Search over pressure for Li2S (antifluorite). Goal: elastic constant C11 112.20 GPa ± 2.00 GPa. Each run uses PBEsol in Quantum ESPRESSO 7.5. The available settings are limited to 0, 3, 6 and 12 GPa.

The first run, at 0 GPa, gives 85.81 GPa.

The first run used the setting at one end of the range, and its value came out too low. That leaves only the settings on one side, so 6 GPa is tried next. It gives 110.95 GPa. The target was 112.20 GPa. This result is within tolerance, and the search stops here.